The search covers 9 selenium-doped crystals that contain phosphorus. Change in volume per atom is calculated successively with MACE-MPA-0+D3(BJ) in MACE 0.3.16 until a value within 0.060 % of −0.906 % is found. The distance to the site's neighbours of each candidate is known from earlier calculations:

```
candidate     crystal structure                      defect  mean distance to neighbours (Å)
GaInAsP                    P3m1  Se-doped, cell of 32 atoms                             2.65
As5P                       Aem2  Se-doped, cell of 36 atoms                             2.57
Al2In2AsP3                   Pm  Se-doped, cell of 32 atoms                             2.63
Al2In4Sb5P                 P3m1  Se-doped, cell of 36 atoms                             2.70
AlGa4InAs2P4                 Cm  Se-doped, cell of 36 atoms                             2.56
AlGa2AsP2                  P3m1  Se-doped, cell of 24 atoms                             2.52
Al2AsP                      R3m  Se-doped, cell of 52 atoms                             2.52
Na3InP2O8                  C2/m  Se-doped, cell of 42 atoms                             2.18
Ga4Sb2AsP                    Pm  Se-doped, cell of 32 atoms                             2.59
```

The choice of the next candidate follows a trend seen in earlier results for selenium-doped crystals that contain phosphorus: a larger distance to the site's neighbours mostly comes with a smaller change in volume per atom.

First calculated: Se-doped Al2AsP, with a change in volume per atom of −0.312 %. This is too high, so a crystal with a larger distance to the site's neighbours is next: Se-doped Ga4Sb2AsP, with 2.59 Å. It gives 1.262 %. The result for Se-doped Ga4Sb2AsP moved away from the target, contrary to the rule of thumb. Distance to the site's neighbours is therefore not the only factor. Since the value is above the target, Se-doped GaInAsP is chosen for its larger distance to the site's neighbours (2.65 Å). Result: −0.145 %. Linear estimate from the last two results: distance to the site's neighbours ≈ 2.68 Å. Nearest remaining candidate: Se-doped Al2In4Sb5P (2.70 Å), result −0.890 %. With −0.890 %, Se-doped Al2In4Sb5P meets the target of −0.906 % after four runs.